Adjusting biaxial strain in the (001) plane to reach a set volume per atom for Au (fcc)

At which biaxial strain in the (001) plane does the volume per atom of Au (fcc) reach 18.304 Å³, within 0.007 Å³? This is answered with PBE calculations in GPAW. Calculations can be carried out only at the following settings: 0, +1.5, +3 and +4.5 %.

The first run, at 0 %, gives 18.184 Å³. It is known that stretching a crystal usually gives it more volume. With the current value too low, the search moves to +1.5 %, and the run returns 18.225 Å³. Next, a linear estimate through the last two runs gives about +4.4 %, so the run is made at +4.5 %, the nearest available. It gives 18.329 Å³.

The results at +1.5 % and +4.5 % lie on either side of the target. A run at +3 %, between them, gives 18.306 Å³. The search is complete, since this value is within the tolerance. Between the runs, interpolation puts the point of exactly 18.304 Å³ at about +2.96 %.